The question for this entry: at which biaxial strain in the (0001) plane does the volume per atom of Al7Sb3As4 (R3m) reach 26.685 Å³, within 0.030 Å³? We answer it with PBE calculations in Quantum ESPRESSO 7.5. Only -0.5, 0, +0.5 and +1 % are available as settings for a run.

Starting point: 0 %, which gives 26.292 Å³. Our last value was too low, and since stretching a crystal usually gives it more volume, we know where to look next. The run at +0.5 % gives 26.489 Å³. The linear estimate from the two latest results is about +1.00 %. At +1 %, the nearest available setting, the result is 26.690 Å³. That is within the tolerance, so the search ends here.